## A crystal with a specified mean nearest-neighbour distance from among crystals that contain oxygen

We sought which of 11 crystals that contain oxygen has a mean nearest-neighbour distance of 2.2044 Å, within 0.0200 Å, calculating the mean nearest-neighbour distance one candidate at a time with PBE+D3 in SIESTA.

Each candidate's mean atomic mass, known in advance, is listed below.

```
candidate          structure  mean atomic mass (u)
CO2                 P4_12_12                 14.67
LaBO3                 P2_1/m                 39.54
Lu2O3                  P-3m1                 79.59
Li4Se6CO                P31m                 44.13
SrO2                  I4/mmm                 39.87
ZnO                rock salt                 40.69
Al2GaInO6                 R3                 33.45
LiInO2              I4_1/amd                 38.44
GeO2                  P3_221                 34.88
MgZnSiGeO6                R3                 28.64
SiPbO3      cubic perovskite                 56.66
```

For crystals that contain oxygen, earlier results indicate that the mean nearest-neighbour distance is mostly larger where the mean atomic mass is higher. We use this to guide the choice.

Calculated first, MgZnSiGeO6 has a mean nearest-neighbour distance of 1.8671 Å. Since the result falls short of the target, we moved to a higher mean atomic mass and calculated Li4Se6CO (44.13 u), obtaining 2.2117 Å. This crystal is therefore the one that was looked for, and the search ends after two runs.